# Identifying a crystal with a specified band gap among crystals that contain hafnium

Among 11 crystals that contain hafnium, a crystal is sought whose band gap lies within 0.1 eV of 5.8 eV. The band gap is obtained candidate by candidate from optB88-vdW calculations in VASP 6.6.1. The geometries were not relaxed in the present calculations. They had been relaxed earlier with PBE+D3(BJ).

The mean atomic mass of each candidate is already known and is listed in the following table.

\begin{tabular}{lr}
\hline
candidate & mean atomic mass (u) \\
\hline
ZrHfTeSeS2 (Pm) & 90 \\
HfWSe2S2 (P3m1) & 97 \\
HfTiS4 (P-3m1) & 59 \\
ZrHfBr8 (P2) & 91 \\
HfPtSe2S2 (C2/m) & 99 \\
ZrHfS4 (P2/m) & 66 \\
HfMoSe4 (P-3m1) & 98 \\
ZrHfF8 (P2) & 42 \\
ZrHfI8 (P2) & 128 \\
ZrHfCl8 (P2) & 55 \\
Hf3V2Se8S2 (P3m1) & 89 \\
\hline
\end{tabular}

The choice among the candidates draws on earlier results for crystals that contain hafnium, in which those with a higher mean atomic mass mostly have a smaller band gap.

The first candidate is ZrHfBr8, whose band gap comes out as 2.7 eV.

As the value is too low, the search moved to a lower mean atomic mass, taking HfTiS4 (59 u). The outcome was 0.1 eV.

For HfTiS4, the rule of thumb did not hold: the result moved away from the target. Evidently more than the mean atomic mass is involved, and the search proceeds. Since the value falls short of the target, the next candidate was chosen with a lower mean atomic mass. This is ZrHfF8, at 42 u, and the result was 5.8 eV.

The result matches the target of 5.8 eV, so this is the crystal that was looked for.